## Crystals that contain hafnium screened for a given band gap

Calculations with LAK in VASP were made, one candidate at a time, to find which of 17 crystals that contain hafnium had a band gap of 2.729 eV within 0.200 eV. Values of the formation energy from earlier calculations are given below for all candidates.

```
candidate      structure  formation energy (eV/atom)
BaSrHf2O6         P4/mmm                       −3.75
HfNiSi      half-Heusler                       −0.73
HfCr2N3           I4/mmm                       −1.13
NaLaHf2O6         P4/mmm                       −3.63
ZrHf2GeO8          P-42m                       −3.40
HfPtSi      half-Heusler                       −1.08
ZrHf3O8             C222                       −3.91
Hf2SiGeO8          I-4m2                       −3.24
HfAlAu      half-Heusler                       −0.51
ZrHfCN               R3m                       −1.50
HfTiSn2O8           C2/m                       −2.83
KScHf2O6            Amm2                       −3.48
BaSrHfSnO6         F-43m                       −3.17
HfTi4VN6            P3m1                       −1.67
Hf2Cu             I4/mmm                       −0.13
HfTiCN            P4/mmm                       −1.46
HfSiGe2            P-4m2                        0.40
```

The choice was guided by earlier results for crystals that contain hafnium, in which a higher formation energy mostly went with a smaller band gap.

1. The first candidate was HfAlAu, with a band gap of 0.881 eV.
2. Too low, so the search moved to a lower formation energy, choosing ZrHfCN at −1.50 eV/atom. It gave 0.000 eV.
3. With ZrHfCN, the result moved away from the target despite its formation energy. The rule of thumb did not hold here, and the search went on. Since the value fell short of the target, Hf2SiGeO8, with its lower formation energy of −3.24 eV/atom, was taken next, giving 5.741 eV.
4. From the last two results, a linear estimate placed the target near a formation energy of −2.33 eV/atom. The candidate closest to this, HfTiSn2O8 with −2.83 eV/atom, gave 2.695 eV.

Target met: HfTiSn2O8, with 2.695 eV, after four runs.